Screening crystals of space group P222_1 by formation energy

Among 9 crystals of space group P222_1, I looked for one with a formation energy of 0.40 eV/atom, within 0.04 eV/atom, calculating the formation energy with PBEsol in Quantum ESPRESSO for one candidate at a time.

The following table gives the mean nearest-neighbour distance of the candidates, taken from earlier calculations.

\begin{tabular}{lr}
\hline
candidate & mean nearest-neighbour distance (Å) \\
\hline
InTlCu2Se4 & 2.4532 \\
MgZnCd2Te4 & 2.7190 \\
PC2N & 1.6242 \\
GaC2N & 1.6795 \\
AlGaSbP & 2.4620 \\
AlC2N & 1.6725 \\
MgZnCd2Se4 & 2.5241 \\
AlGaSbN & 2.1368 \\
BC2N & 1.5463 \\
\hline
\end{tabular}

For crystals of space group P222_1, earlier results indicate that the formation energy is mostly lower where the mean nearest-neighbour distance is larger. The choice of candidates followed this.

I began with AlGaSbN, whose formation energy came out as -0.13 eV/atom.

This value is too low. A smaller mean nearest-neighbour distance was called for, so I chose AlC2N, at 1.6725 Å, which gave 0.37 eV/atom.

The search can stop here, as this crystal matches the target value, 0.40 eV/atom.